At which biaxial strain in the (11-20) plane does the minimum direct gap of Mg2Zn3CdO6 (P3m1) come to 2.56 eV, within 0.02 eV? This is answered with calculations in GPAW, using HSE06@PBE. The crystal structures had been relaxed beforehand with a different method, PBE. The available settings are limited to -1, 0, +1 and +2 %.

We begin with a run at 0 %. This gives 2.83 eV. This is too high. With one run, the right direction is unknown. The second run uses -1 %. Its result is 2.88 eV. The direction was wrong. The next run goes the other way, to +1 %. It gives 2.70 eV. By a linear estimate, the target lies at about +2.6 %. We take the nearest available setting, +2 %. The result is 2.57 eV. That meets the target of 2.56 eV. No further runs are needed.